At which pressure does the maximum zone-centre phonon frequency without LO shift of LaPd2Ge2 (I4/mmm) reach 209.2 cm⁻¹, to within 2.0 cm⁻¹? Calculations with PET-MAD-S 1.6 in UPET 0.3.1 can answer that. The calculations can only be run at a fixed set of settings: 0, 2, 4 and 6 GPa.

To begin with, a calculation at 2 GPa yields 220.1 cm⁻¹. This lies above the target. A second run at 4 GPa is needed to find the direction, and it gives 230.8 cm⁻¹.

Drawing a straight line through the last two results points to roughly 0.0 GPa. The closest setting on offer, 0 GPa, yields 208.3 cm⁻¹. This lands close enough to the target of 209.2 cm⁻¹, and the search stops there.